Screening crystals of space group Pm by Young's modulus

The aim is to find, among 13 crystals of space group Pm, a crystal whose Young's modulus is 87.91 GPa within 1.00 GPa. We use Stillinger-Weber in LAMMPS and calculate one candidate at a time.

The mean nearest-neighbour distance of each candidate is known from previous calculations and is given in the table.

```
candidate    mean nearest-neighbour distance (Å)
Cd4TeSe2S                                 2.5988
Zn8TeSe2S5                                2.3902
Zn4CdHgS6                                 2.3760
Cd6TeSe3S2                                2.5826
Cd4Hg4SeS7                                2.5348
ZnCd3Te2S2                                2.5201
Cd2Hg2Te3Se                               2.7180
Zn7HgTe7Se                                2.6102
Zn2Cd4Se3S3                               2.4720
Zn8Te3Se2S3                               2.4462
ZnCd4HgS6                                 2.4651
Zn7HgSe7S                                 2.4370
Zn2TeSe                                   2.5097
```

Earlier results for crystals of space group Pm show that those with a larger mean nearest-neighbour distance mostly have a lower Young's modulus. This guides the choice of candidates.

The first candidate is Zn8Te3Se2S3, and its Young's modulus comes out as 90.01 GPa. The result is above the target. Next is ZnCd4HgS6, with a larger mean nearest-neighbour distance of 2.4651 Å, which gives 88.23 GPa. The search ends here, since this crystal is the one sought.